The question here is which of 12 films that contain tungsten has a surface energy of 1.212 J/m², within 0.100 J/m², where the surface energy is calculated with PBEsol in Quantum ESPRESSO 7.5 one candidate at a time. Below is the mean nearest-neighbour distance of every candidate as obtained in earlier calculations.

| candidate | crystal structure | film | mean nearest-neighbour distance (Å) |
|---|---|---|---|
| WMoN2(11-20) | P-6m2 | 7.1 Å | 2.10 |
| TaWMo(010) | Fmm2 | 9.1 Å | 2.71 |
| TiRh2W(110) | P4/mmm | 5.9 Å | 2.57 |
| WMoC(100) | Pca2_1 | 12.1 Å | 2.07 |
| CaWO4(101) | I4_1/a | 4.7 Å | 1.86 |
| TiW4(010) | Fmmm | 4.5 Å | 2.59 |
| ReW2(001) | Fmmm | 13.3 Å | 2.66 |
| TaWN2(100) | Pmn2_1 | 6.1 Å | 2.03 |
| WO3(100) | P4/ncc | 5.3 Å | 1.76 |
| TiWGe(10-10) | P-62m | 18.2 Å | 2.55 |
| Ta3WN4(100) | Imm2 | 4.4 Å | 2.09 |
| TaWSi4(010) | Cmmm | 8.0 Å | 2.53 |

To pick candidates, we rely on what earlier results for films that contain tungsten show: those with a larger mean nearest-neighbour distance mostly also have a higher surface energy. For TiWGe(10-10), the first candidate, the calculation yields 2.351 J/m². Because the result is too high, we choose WMoN2(11-20) next, whose mean nearest-neighbour distance of 2.10 Å is smaller. Its value is 2.258 J/m². The target lies below this value. The next crystal should have a smaller mean nearest-neighbour distance, and WO3(100), at 1.76 Å, is chosen. Its result is 0.891 J/m². A linear estimate based on the last two results points to a mean nearest-neighbour distance of about 1.84 Å. Among the candidates still open, CaWO4(101) (1.86 Å) is nearest, giving 0.505 J/m². With CaWO4(101) the value moved the wrong way, so factors other than the mean nearest-neighbour distance must play a part. The search goes on. Because the result is too low, we choose Ta3WN4(100) next, whose mean nearest-neighbour distance of 2.09 Å is larger. Its value is 3.224 J/m². The linear estimate from the last two results is a mean nearest-neighbour distance of about 1.92 Å, so we take TaWN2(100), whose mean nearest-neighbour distance of 2.03 Å is nearest among those left. It gives 1.181 J/m². Since the result agrees with the target value, 1.212 J/m², within the tolerance, this is the crystal we wanted.